Calculations with RPBE in GPAW are used to find the pressure that brings the lattice parameter c of In (I4/mmm) to 4.5715 Å, within 0.0050 Å. Calculations are available only at the following settings: 0, 1, 2, 3 and 4 GPa.

Starting at 0 GPa, the value comes out as 4.6733 Å. The result is too high, and because pressure usually shortens the lattice parameters, the next setting is 1 GPa. It yields 4.6355 Å.

A straight line through the two latest runs gives about 2.7 GPa. Rounded to the nearest setting, 3 GPa, the run yields 4.5880 Å. A linear estimate from the last two runs points to about 3.7 GPa. The closest setting available is 4 GPa, which gives 4.5744 Å. This is within the tolerance, which ends the search after four runs.